# Setting the volume per atom of BAsO4 (I-4) by means of biaxial strain in the (001) plane

The target is a volume per atom of 11.80 Å³ for BAsO4 (I-4), with a tolerance of 0.04 Å³. The setting varied is the biaxial strain in the (001) plane. Each run uses PBEsol in Quantum ESPRESSO. Calculations are available only at -3, -1.5, 0, +1.5 and +3 %.

A first calculation at 0 % yields 11.61 Å³.

A result that is too low calls for a change of setting. The change is chosen because stretching a crystal usually gives it more volume. +1.5 % is taken next. It yields 11.81 Å³.

This value is close enough to the target. The search is complete.

By interpolation, the setting for exactly 11.80 Å³ is about +1.43 %.